Matching a target effective hole mass within a set of crystals that contain zinc

The task is to identify which of 10 crystals that contain zinc has an effective hole mass of 0.429 mₑ, within 0.020 mₑ. The effective hole mass is calculated with PBEsol+D3 in GPAW 26.7.0, one candidate at a time. The candidates and their band gap, as known from earlier calculations, are given in the table below.

| candidate | band gap (eV) |
|---|---|
| ZnGeN2 (R-3m) | 0.8 |
| ZnS (P6_3mc) | 2.2 |
| CdZnS2 (P3m1) | 1.4 |
| ZnS (wurtzite) | 2.3 |
| ZnCdSe2 (P3m1) | 0.7 |
| ZnAl2S4 (spinel) | 2.3 |
| CsZnCl3 (cubic perovskite) | 1.4 |
| ZnBeSi2As4 (I-42m) | 0.5 |
| Mg3ZnSe4 (P-43m) | 2.2 |
| ZnCdTe2 (P3m1) | 0.8 |

Since earlier results for crystals that contain zinc show a larger effective hole mass mostly where the band gap is larger, the candidates are chosen with this in view.

1. For ZnS (P6_3mc), the first candidate, the effective hole mass comes out as 0.396 mₑ.
2. This is too low, so a crystal with a larger band gap is taken next. The choice is ZnS (wurtzite), with a band gap of 2.3 eV, and it gives 0.433 mₑ.

This crystal therefore meets the target of 0.429 mₑ, and the search concludes after two runs.